## Adjusting strain along [010] under uniaxial stress to reach a target mean nearest-neighbour distance in TaNb3N4 (Pmm2)

At which strain along [010] under uniaxial stress does the mean nearest-neighbour distance of TaNb3N4 (Pmm2) reach 2.226 Å, within 0.001 Å? We answer this with calculations using CHGNet 0.3.0+D3(BJ) in the chgnet package. Runs can be done at -3, -1.5, 0, +1.5 and +3 %, and at no other setting.

Starting at 0 %, the calculation gives 2.222 Å. At this point the result is too low. It is known that stretching a crystal usually moves its atoms apart. Applying this, the next setting is +3 %, and the run gives 2.229 Å. A linear estimate from the last two runs puts the target near +1.7 %. We use the closest available setting, +1.5 %. It gives 2.226 Å. This result is within the tolerance, and the search ends after three runs.